Search over biaxial strain in the (0001) plane for a chosen mean nearest-neighbour distance of Ga3InSbN3 (P3m1)

Runs with rev-vdW-DF2 in VASP 6.6.1 are used to find the biaxial strain in the (0001) plane at which Ga3InSbN3 (P3m1) reaches a mean nearest-neighbour distance of 2.080 Å. A deviation of up to 0.002 Å is accepted. Calculations are available only at -2, -1, 0, +1 and +2 %.

A first calculation at +2 % yields 2.110 Å. A result that is too high calls for a change of setting. The change is chosen because stretching a crystal usually moves its atoms apart. 0 % is taken next. It yields 2.090 Å. The last two runs define a straight line. It meets the target at about −1.0 %. The next run is at −1 %, the nearest available setting, and gives 2.079 Å. This value is close enough to the target. The search is complete.